Biaxial strain in the (001) plane and the strain normal to the plane of Li4ZrTiSi2O10 (P4mm)

We seek the biaxial strain in the (001) plane at which Li4ZrTiSi2O10 (P4mm) has a strain normal to the plane of 2.58 %, within 0.30 %. The answer comes from PBEsol calculations in Quantum ESPRESSO 7.5. Only the settings -2.4, -1.2, +1.2 and +2.4 % are available for runs.

At -2.4 %, the first run yields 3.40 %. The current result is too high. Because a crystal that is stretched in a plane usually gets thinner across it, the search turned to +1.2 %, which gave -1.61 %. The target falls between the values at -2.4 % and +1.2 %. A run at -1.2 %, in between, gives 1.69 %. The search ends without a match. The settings -2.4 % and -1.2 % are neighbours, and the target of 2.58 % lies between their results. Neither result is within the tolerance. The closest is -2.4 %, with 3.40 %. A straight line between the two results reaches the target at about -1.8 %.

All runs described above are listed here in order.

| strain (%) | normal strain (%) |
|---|---|
| -2.4 | 3.40 |
| 1.2 | -1.61 |
| -1.2 | 1.69 |